A step-by-step screen of carbon-doped crystals that contain germanium for a wanted substitution energy

This search asks which of 10 carbon-doped crystals that contain germanium reaches a substitution energy of 2.49 eV, with a tolerance of 0.06 eV. The calculations use SevenNet-l3i5 in SevenNet and treat the candidates one by one.

We can draw on earlier calculations here, since they give the change in volume per atom of every candidate. The table that follows summarizes them.

```
candidate  crystal structure                                                               defect  change in volume (%)
MgGeN2                  R-3m                                            C-doped, cell of 28 atoms                 0.804
Ti5Ge3N             P6_3/mcm                                            C-doped, cell of 36 atoms                 0.533
Ge3N4                  Fd-3m                                            C-doped, cell of 28 atoms                 0.397
SiGe3                   P3m1                                            C-doped, cell of 32 atoms                -2.245
Si4GeSnN8                 Pm                                            C-doped, cell of 28 atoms                 1.651
Ge5SnN8                 R-3m                                            C-doped, cell of 28 atoms                 0.337
ZnGeN2                   R3m  C-doped, −0.8% biaxial strain in the (0001) plane, cell of 28 atoms                 0.508
Ge2SnN4                 Imma                                            C-doped, cell of 28 atoms                 0.271
Si5GeN8                   Pm                                            C-doped, cell of 28 atoms                 1.382
Si7Ge3                  Imm2                                            C-doped, cell of 30 atoms                -4.040
```

To choose among the candidates, we rely on earlier results for carbon-doped crystals that contain germanium. In those, a larger change in volume per atom has mostly been accompanied by a higher substitution energy.

For C-doped Si4GeSnN8, the first candidate, the result is 3.11 eV. Since the result is too high, the next candidate should have a smaller change in volume per atom. C-doped Ge2SnN4, at 0.271 %, gives 1.85 eV. A linear estimate from the last two results gives a change in volume per atom of about 0.972 %. The closest remaining candidate is C-doped MgGeN2, at 0.804 %. The result is 2.44 eV. Since this result falls within the tolerance, we have found the crystal that matches 2.49 eV, after three runs.